The task is to find, among 16 crystals that contain niobium, a crystal whose density of states near the Fermi level is 1.04 states/eV per atom within 0.03 states/eV per atom. The calculations use LDA in VASP. They are done one candidate at a time. For each candidate, earlier calculations provide the volume per atom. These values are collected below.

| candidate | volume per atom (Å³) |
|---|---|
| ZrNb2CN2 (P3m1) | 11.12 |
| NbVGa6 (C2/m) | 14.45 |
| NbWMo (Fmm2) | 15.83 |
| TaNbN2 (P4/mmm) | 10.35 |
| NbSeS (P-6m2) | 19.72 |
| TiNbMo2 (Heusler) | 15.46 |
| TaNbC2 (P-3m1) | 11.51 |
| Ta2NbGe6 (C222) | 15.54 |
| Zr3NbN4 (P-6m2) | 11.23 |
| NbN (WC type) | 10.49 |
| Ti5Nb3 (Pm) | 16.51 |
| NbRe5 (Cmmm) | 14.92 |
| Nb2VCN2 (P-3m1) | 10.01 |
| NbP (rock salt) | 15.62 |
| NbNi4Ge3 (Pm) | 12.73 |
| NbWMo2 (F-43m) | 15.66 |

For crystals that contain niobium, volume per atom and density of states near the Fermi level tend to rise together. A larger volume per atom mostly means a higher density of states near the Fermi level. This trend steers the search.

We start with TaNbC2. The result is 0.47 states/eV per atom.

The last result is too low. So the next candidate has a larger volume per atom: Ti5Nb3, at 16.51 Å³. It gives 1.23 states/eV per atom.

The linear estimate from the last two results is a volume per atom of about 15.26 Å³. Among the remaining candidates, TiNbMo2 is nearest, with 15.46 Å³. The result is 1.04 states/eV per atom.

This crystal is the one sought. The search took three runs.